**Finding the biaxial strain in the (001) plane that gives SiGeO4 (P-42_1m) the wanted volume per atom**

For SiGeO4 (P-42_1m), which biaxial strain in the (001) plane gives a volume per atom of 8.738 Å³ within 0.020 Å³? Calculations with rigid-ion Morse in LAMMPS answer this. Runs are possible at -1.2, 0, +1.2 and +2.4 % only.

The first run is at 0 %. It gives 8.881 Å³.

The last result was too high. The next step follows because stretching a crystal usually gives it more volume. It is -1.2 %, which gives 8.746 Å³.

This falls within the tolerance, and the search is done.